Using PBEsol in SIESTA 5.4.2, I searched for the strain along [0001] under uniaxial stress at which the calculated density of LiAlO2 (R-3m) equals 3.37 g/cm³ to within 0.01 g/cm³. Calculations can be carried out only at the following settings: -4.5, -3, -1.5 and 0 %.

The initial calculation at -3 % resulted in 3.46 g/cm³.

The value obtained so far was too high. Since stretching a crystal usually lowers its density, I chose -1.5 % as the next setting, which gave 3.42 g/cm³.

The last two runs, joined by a straight line, point to about +0.4 %. At 0 %, the closest available setting, I obtained 3.38 g/cm³.

The result agrees with the target within the tolerance, and the search was complete after three runs.